One of 11 films with (110) faces is wanted with an electron affinity of 4.95 eV, within 0.10 eV. Candidates are calculated one at a time with PBEsol, using the unnamed code.

For every candidate, the band gap is known from previous calculations, as the following table shows.

```
candidate        crystal structure                    film  band gap (eV)
Li4HN(110)                  I4_1/a                   8.5 Å            1.9
Ga2AsP(110)                  I-42d                  17.7 Å            0.9
AlN(110)               zinc blende                   9.3 Å            2.6
BSbO4(110)                I4_1/amd                   4.4 Å            1.5
Mg3Zn2O5(110)               I4/mmm                   8.5 Å            2.2
Ba2YNbO6(110)                Fm-3m                  11.9 Å            2.6
ThSiO4(110)               I4_1/amd                  10.1 Å            4.2
Cd2SeS(110)                  I-42d                   6.3 Å            1.6
YPO4(110)                 I4_1/amd                   7.3 Å            4.7
SrGeF6(110)                  Fm-3m                   8.9 Å            4.6
Sn3TeSe3S2(110)                  –  8 Å, Te at the surface            0.4
```

Past results for films with (110) faces suggest that a larger band gap mostly comes with a smaller electron affinity. The search leans on that tendency when picking candidates. For Ga2AsP(110), the first crystal tried, the result is 4.23 eV. The result falls short, which calls for a crystal with a smaller band gap. The choice falls on Sn3TeSe3S2(110), at 0.4 eV, and the calculation gives 5.00 eV. This is within the tolerance of the target value, so this crystal is the answer.